Finding the biaxial strain in the (110) plane that gives Ba2ScGaO4F2 (I4/mmm) a target density

We determine the biaxial strain in the (110) plane at which Ba2ScGaO4F2 (I4/mmm) has a density of 6.21 g/cm³. The tolerance is 0.01 g/cm³. Calculations use LDA as implemented in Quantum ESPRESSO 7.5. Calculations are available only at -1, -0.5, 0, +0.5 and +1 %.

The first run, at 0 %, gives 6.25 g/cm³.

The result to date is too high. The next step follows from the fact that stretching a crystal usually lowers its density. Setting +0.5 % gives 6.21 g/cm³. With this result inside the tolerance, the search stops.